For Ti3WO8 (P2/m) we ask which pressure gives a lattice parameter c of 9.22 Å within 0.01 Å. The answer comes from a series of PBEsol calculations carried out in Quantum ESPRESSO. We can only run the calculation at the following settings: 0, 2.5, 5 and 7.5 GPa.

Our first calculation is at 0 GPa. It gives 9.34 Å.

So far the result is too high. We know that pressure usually shortens the lattice parameters, and this tells us which side to move to. The next setting is 5 GPa, and it gives 9.26 Å.

A linear estimate from the last two runs puts the target near 7.5 GPa. We run at 7.5 GPa, the closest available setting, and get 9.22 Å.

This matches the target of 9.22 Å within the tolerance, so the search stops after three runs.

For reference, all of these runs are collected here in the order they were carried out.

| pressure (GPa) | c (Å) |
|---|---|
| 0 | 9.34 |
| 5 | 9.26 |
| 7.5 | 9.22 |